Candidates: 11 crystals that contain cadmium. Target maximum atomic spin moment: 6.7 μB, within 0.2 μB. Method: PBE+U in VASP, one candidate at a time.

The volume per atom of every candidate is known from earlier calculations. It is listed below.

| candidate | volume per atom (Å³) |
|---|---|
| Mn2CdO5 (Cmcm) | 12.4 |
| Gd2Cd3Bi4 (Cmce) | 29.4 |
| VMn4CdO8 (C2) | 12.5 |
| MnCdS2 (Cm) | 24.6 |
| CrCdBO4 (Ccc2) | 13.6 |
| MnCdCoO4 (Pmmn) | 12.0 |
| Rb4CdNi3F12 (R-3m) | 16.3 |
| VMnCdO4 (Cmcm) | 13.7 |
| V3CdFe8O16 (Pmm2) | 11.7 |
| Cd2FeGeO5 (P4/nmm) | 13.5 |
| CdFe5O8 (I-4m2) | 11.8 |

Earlier results cover crystals that contain cadmium. In these, the maximum atomic spin moment is mostly larger where the volume per atom is larger. The search uses this as a guide.

The search starts with V3CdFe8O16. The result is 4.3 μB. Too low. MnCdS2, with a larger volume per atom of 24.6 Å³, comes next. It yields 4.5 μB. The value lies below the target. A candidate with a larger volume per atom is needed. Gd2Cd3Bi4, at 29.4 Å³, gives 7.0 μB. The target of 6.7 μB was not reached. The results point to a volume per atom between 24.6 Å³ and 29.4 Å³ for the wanted crystal. This follows from the rule that guided the search. No untried candidate has a volume per atom in that window. The best result was 7.0 μB, for Gd2Cd3Bi4.